Among 11 crystals that contain gallium, find one with a band gap of 2.77 eV to within 0.10 eV. Each candidate needs its own PBEsol calculation in ABINIT 10.8.3.

We start from known values. Earlier calculations give the volume per atom listed here for each candidate.

```
candidate,structure,volume per atom (Å³)
YAl2GaO6,R32,9.66
Ga2PN,P-4m2,15.39
YGa5N6,P-3m1,10.23
Sc3Ga2InN6,P2/m,10.89
Na3Sc3Ga2N6,P-6,13.14
Ga2HgTe4,I-4,31.37
YAl2Ga2InN6,P1,12.50
ScGaIn2N4,R-3m,11.45
Ga6AsN5,P31m,12.85
Al3Ga2InN6,Cm,11.49
AlGaIn2N4,P3m1,13.17
```

For crystals that contain gallium, earlier results link volume per atom and band gap. Where the volume per atom is larger, the band gap is mostly smaller. That steers the search. Na3Sc3Ga2N6 comes first. Its band gap is 0.00 eV. Too low. The next candidate should have a smaller volume per atom. We take YAl2GaO6 (9.66 Å³), which gives 2.71 eV. That is the crystal we wanted. It took two runs.